This search goes through 12 silicon-doped crystals to find one with a maximum gap near the Fermi level of 4.37 eV, within 0.20 eV. The maximum gap near the Fermi level is calculated with HSE06 in the unnamed code, one candidate at a time.

Since the distance to the site's neighbours of each candidate was calculated earlier, we can list it right away:

| candidate | crystal structure | defect | mean distance to neighbours (Å) |
|---|---|---|---|
| CuIrGeS4 | Imma | Si-doped, cell of 28 atoms | 2.32 |
| Ba2SnO4 | I4/mmm | Si-doped, cell of 35 atoms | 1.86 |
| ZnGeO3 | R3c | Si-doped, cell of 40 atoms | 1.83 |
| Cu2ZnSnS4 | I-42m | Si-doped, cell of 32 atoms | 2.17 |
| Ca2SnO4 | Pbam | Si-doped, cell of 28 atoms | 1.88 |
| CdGeP2 | I-42d | Si-doped, cell of 40 atoms | 2.26 |
| In4CuAg3Te8 | P-4 | Si-doped, cell of 32 atoms | 2.68 |
| SrTiO3 | I4/mcm | Si-doped, cell of 40 atoms | 2.35 |
| ZrZnN2 | P3m1 | Si-doped, cell of 36 atoms | 2.51 |
| ZnTe | zinc blende | Si-doped, cell of 32 atoms | 2.83 |
| La2MgGeO6 | R-3 | Si-doped, cell of 40 atoms | 1.81 |
| Bi2SeO2 | I4/mmm | Si-doped, cell of 25 atoms | 3.55 |

Among silicon-doped crystals, those with a larger distance to the site's neighbours have mostly shown a smaller maximum gap near the Fermi level in earlier results. That rule guides the choice here.

As a first try, Si-doped CdGeP2 gives 1.77 eV.

Because the result is too low, we choose Si-doped La2MgGeO6, whose distance to the site's neighbours of 1.81 Å is smaller. Its result is 5.98 eV.

From the last two results, a linear estimate points to a distance to the site's neighbours of roughly 1.98 Å. We try Si-doped Ca2SnO4, whose distance to the site's neighbours of 1.88 Å is nearest, and obtain 4.48 eV.

This is the crystal we were looking for, so the search is finished.